Calculations with LDA, carried out in VASP, are used to find the biaxial strain in the (0001) plane at which CaZrO3 (P3m1) has a static permittivity of 17.1, to within 0.2. At settings other than -2, -1, 0, +1 and +2 %, no runs could be done.

At 0 %, the first calculation yields 17.7. As the value is too high and its dependence on the setting is not yet known, a second calculation is performed at −1 %. It yields 17.0. The deviation from the target is now within the tolerance, and the search is concluded.